Out of 10 crystals of space group I-42m, I want one whose density comes to 3.3 g/cm³ within 0.2 g/cm³. The calculations use PBEsol in Quantum ESPRESSO, and I do them for one candidate at a time.

The mean atomic mass of each candidate is known in advance, as listed here.

```
candidate      mean atomic mass (u)
Li3VO4                           17
ZnTl2GeSe4                      108
NiSi3P4                          33
Ga3AlN4                          37
NaLiGa2Te4                       85
Fe2Co6Ni6PdPt                    70
K3VO4                            29
TiCoCu2Se4                       69
Hf2TiSnO8                        54
Na3VO4                           23
```

My choice follows a trend from earlier results for crystals of space group I-42m: a higher mean atomic mass mostly means a higher density.

1. First run: Ga3AlN4, giving 5.4 g/cm³.
2. The value lies above the target, which points to a lower mean atomic mass. The next candidate is Na3VO4, with 23 u, and it yields 2.6 g/cm³.
3. The straight line through the last two results meets the target near a mean atomic mass of 26 u, so I ran K3VO4, whose mean atomic mass of 29 u is the closest left. It gives 2.4 g/cm³.
4. Contrary to the rule, K3VO4 ends up further from the target. Mean atomic mass does not decide everything, and the search goes on. Since the result is below the target, I picked a crystal with a higher mean atomic mass: NiSi3P4, at 33 u. It gives 3.2 g/cm³.

The result meets the target value 3.3 g/cm³, so this is the crystal I was looking for.